The aim is to find which of 11 films that contain iron has a net spin moment per atom of 1.9 μB within 0.1 μB. Calculations with r2SCAN in VASP treat the candidates one after the other. Before computing these values, we optimize the structures with PBE.

Earlier calculations give the following values of density of states near the Fermi level for the candidates.

| candidate | crystal structure | film | DOS within 0.2 eV of the Fermi level (states/eV per atom) |
|---|---|---|---|
| Li3Al2Fe3(110) | – | 8 Å, Li at the surface | 0.4 |
| Fe3Co2Pt(110) | P4/mmm | 3.9 Å | 0.6 |
| SrFe2BiAs(101) | – | 8 Å, Bi at the surface | 0.5 |
| Mn3FeB4(001) | – | 8 Å, Fe at the surface | 0.4 |
| CaFe2SbP(101) | – | 7 Å, Sb at the surface | 0.6 |
| FePd(11-20) | R-3m | 5.4 Å | 0.7 |
| FeMo(110) | – | 9 Å, Fe at the surface | 0.9 |
| Na2GaFe2As(100) | – | 8 Å, Ga at the surface | 0.3 |
| Mn3Al5Fe2Ge5(100) | – | 10 Å, Fe at the surface | 0.4 |
| FeNi(11-20) | R-3m | 6.3 Å | 0.8 |
| CaFe2AsP(101) | – | 7 Å, As at the surface | 0.6 |

For films that contain iron, a higher density of states near the Fermi level mostly goes with a larger net spin moment per atom in earlier results. We use this trend to choose the next candidate.

The first candidate is Mn3Al5Fe2Ge5(100), whose net spin moment per atom comes out at 0.8 μB. This is too low, so we turn to a crystal with a higher density of states near the Fermi level: FeNi(11-20), with a density of states near the Fermi level of 0.8 states/eV per atom, gives 1.9 μB. The crystal thus meets the target of 1.9 μB, and no further candidate is needed.